Here 15 crystals of four elements are screened for an effective hole mass of 3.3 mₑ, with a tolerance of 0.1 mₑ, by calculating one candidate after the other with PBE in VASP.

Here are the values of band gap for the candidates, all from earlier calculations:

| candidate | structure | band gap (eV) |
|---|---|---|
| CaMgHN | C2 | 2.28 |
| MgZr4ZnO10 | Amm2 | 4.25 |
| ScHf2TaO8 | I-4 | 3.69 |
| Mg2Cd3Hg3Te8 | P222 | 0.39 |
| CaGa2Si2O8 | P-3c1 | 3.84 |
| Al5GaInAs7 | Cm | 1.05 |
| VAu3Se3S | R3m | 0.48 |
| Al5B2As5P2 | R3m | 0.38 |
| Y2Sc2InN5 | C2/m | 0.75 |
| Ta2SbAsO8 | Pnn2 | 2.91 |
| Mg3Zn4CdSe8 | P3m1 | 1.35 |
| TiSnPb2O6 | R3m | 2.56 |
| B8BiSb3As4 | I-4m2 | 0.76 |
| Zn2Al2CdO6 | R3m | 0.73 |
| ScAl3Ga4S12 | R3 | 1.27 |

For crystals of four elements, earlier results show that the effective hole mass is mostly larger where the band gap is larger, so the search follows that trend.

Starting with Al5GaInAs7, the calculation gives 0.2 mₑ.

As the result lies below the target, the search continues with MgZr4ZnO10, where the band gap is larger at 4.25 eV, and obtains 3.2 mₑ.

That matches the target of 3.3 mₑ, and the search ends after two runs.